**SiC (zinc blende): thickness of a hydrogen-capped film with (110) faces required for a specified electron affinity**

The task is to find the thickness of a hydrogen-capped film with (110) faces at which the electron affinity of SiC (zinc blende) reaches 3.043 eV, within 0.010 eV. Each run is a PBE calculation in GPAW. The workflow accepts 4.6, 6.2, 7.7 and 9.3 Å as settings and no others.

A first calculation at 4.6 Å gives 2.525 eV.

Only settings on one side of the first run remain, since that run sat at the end of the range and fell below the target. Running 7.7 Å gives 3.037 eV.

This value is close enough to the target, and the search stops here.